Screening crystals with the rock-salt structure for a specified density

Target: a density of 4.137 g/cm³ ± 0.400 g/cm³. Candidates: 11 crystals with the rock-salt structure. Method: vdW-DF-cx, VASP, one candidate per run. Already available for all candidates is the mean atomic mass, tabulated below.

| candidate | mean atomic mass (u) |
|---|---|
| InPd | 110.62 |
| YSb | 105.33 |
| ZrS | 61.64 |
| HfC | 95.25 |
| PbS | 119.63 |
| NiO | 37.35 |
| PtRh | 149.00 |
| AlCl | 31.22 |
| BaS | 84.70 |
| FeO | 35.92 |
| KCl | 37.27 |

Earlier results for crystals with the rock-salt structure show that those with a higher mean atomic mass mostly have a higher density. This guides the choice of candidates. First to be calculated is YSb, with 6.056 g/cm³. Too high. Moving to a lower mean atomic mass, the search takes BaS, whose mean atomic mass is 84.70 u, and obtains 4.339 g/cm³. This crystal is therefore the one sought, and no further candidates are examined.